# Effective electron mass of crystals of space group R3m: search for a target value

The aim is a crystal among 12 crystals of space group R3m whose effective electron mass is 0.04 mₑ, within 0.01 mₑ. The effective electron mass is obtained with PBEsol+D3(BJ) in GPAW 26.7.0 for one candidate after another.

For each candidate, the band gap is known from earlier calculations:

```
candidate  band gap (eV)
MgHgS2              0.81
MgZnO2              1.65
BeHgS2              0.85
B12AsP              2.49
Mg2PI               1.11
AlTlAsP             0.33
ZnHgS2              0.44
Al2SbAs             0.57
GaInS2              0.97
ZnAlAsSe            1.45
AlHgAsSe            0.36
ZnSiN2              0.78
```

Earlier results for crystals of space group R3m show that those with a larger band gap mostly have a larger effective electron mass. This trend guided the choice of candidates. For ZnSiN2, the first candidate, the effective electron mass comes out as 0.24 mₑ. The target lies below this value, so AlTlAsP, at a smaller band gap of 0.33 eV, is calculated next: 0.04 mₑ. This crystal satisfies the target, and no further candidates are needed.